# Matching a required work function among films with (101) faces

Which of 14 films with (101) faces reaches a work function of 4.802 eV, within 0.050 eV? Candidates are calculated one after another with PBE in VASP. Earlier calculations give the mean nearest-neighbour distance for each candidate:

```
candidate      crystal structure    film  mean nearest-neighbour distance (Å)
KNi2S2(101)               I4/mmm   3.7 Å                                2.347
CrSb2(101)                I4/mcm   4.3 Å                                2.926
FeNi(101)                 P4/mmm  10.3 Å                                2.483
TiMo5(101)                P4/mmm  12.0 Å                                2.646
PdPb2(101)                I4/mcm   4.5 Å                                2.818
La2InCu2(101)             P4/mbm   3.5 Å                                2.750
LaMn2Ge2(101)             I4/mmm   7.6 Å                                2.547
Mg2Zn(101)                I4/mmm   9.3 Å                                2.856
Pt2Si(101)                I4/mmm   9.9 Å                                2.419
NiRuSi4(101)              P4/mmm   9.6 Å                                2.350
Ni2Pd(101)                I4/mmm   5.2 Å                                2.461
CoPt(101)                 P4/mmm   8.7 Å                                2.567
LaRu2P2(101)              I4/mmm   3.8 Å                                2.425
YCo2B2(101)               I4/mmm  10.0 Å                                2.135
```

Among films with (101) faces, a larger mean nearest-neighbour distance has mostly gone with a smaller work function in earlier results. The search uses this to choose candidates.

The search starts with LaRu2P2(101): work function is 4.367 eV.

KNi2S2(101) follows, chosen for its smaller mean nearest-neighbour distance of 2.347 Å. Result: 4.358 eV.

The rule of thumb fails for KNi2S2(101): its result is further from the target. Factors besides mean nearest-neighbour distance play a part. To raise the value, YCo2B2(101) (mean nearest-neighbour distance 2.135 Å, so smaller) is tried: 4.803 eV.

The target is met within the tolerance, and this crystal ends the search.